Search log for Mg2Ge (antifluorite): which share of Mg replaced by Ca gives a volume per atom of 28.0 Å³, with a tolerance of 0.4 Å³? Each point is a PBEsol calculation in VASP. Of all possible settings, only 0, 12.5, 50, 75 and 100 % can be used in a run.

Run 1, at 12.5 %, comes out at 22.5 Å³. Below target so far. To find out which way to go, the next run is at 0 % and gives 21.4 Å³. The target should fall at about 75 %, going by a straight line through the last two runs. 75 % is the nearest available choice and gives 28.1 Å³. Close enough to 28.0 Å³. Done after three runs.